**The mean nearest-neighbour distance of CaSi (Cmcm) as a function of thickness of a film with (001) faces: locating a target value**

At which thickness of a film with (001) faces does CaSi (Cmcm) reach a mean nearest-neighbour distance of 2.7223 Å, within 0.0040 Å? We determine this by PET-MAD-S 1.6 calculations with UPET 0.3.1. Keep in mind that calculations are possible at 3.9, 7.8, 11.7 and 15.6 Å and at no other settings.

The starting point is 11.7 Å, with a result of 2.7362 Å. That is too high. With one run we cannot tell which way to go, so a second run is made at 15.6 Å. It gives 2.7412 Å. The direction was wrong. We therefore go to 7.8 Å, on the opposite side, and obtain 2.7232 Å. This lies within the tolerance around the target of 2.7223 Å, so the search ends after three runs.

The table that follows records each run in turn, in the order of execution.

\begin{tabular}{lr}
\hline
thickness (Å) & mean nearest-neighbour distance (Å) \\
\hline
11.7 & 2.7362 \\
15.6 & 2.7412 \\
7.8 & 2.7232 \\
\hline
\end{tabular}